## Biaxial strain in the (10-10) plane and the in-plane stress of Al2Ga6TeSe7 (P3m1): locating a target value

Exercise: at which biaxial strain in the (10-10) plane does the in-plane stress of Al2Ga6TeSe7 (P3m1) reach 0.320 GPa, within 0.070 GPa? We answer this with calculations using r2SCAN+D3(BJ) in GPAW. Only the following settings can be computed: -1, -0.5, +0.5 and +1 %.

Start with +1 %. The calculation returns 0.657 GPa.

We have a value that is too high. It is known that more stretching needs more tensile stress. This points to −0.5 % as the next setting. That run gives −0.360 GPa.

By a linear estimate, the target is reached at about +0.50 %. We take +0.5 %, the nearest setting. The run gives 0.339 GPa.

This meets the target of 0.320 GPa within the tolerance. The search took three runs.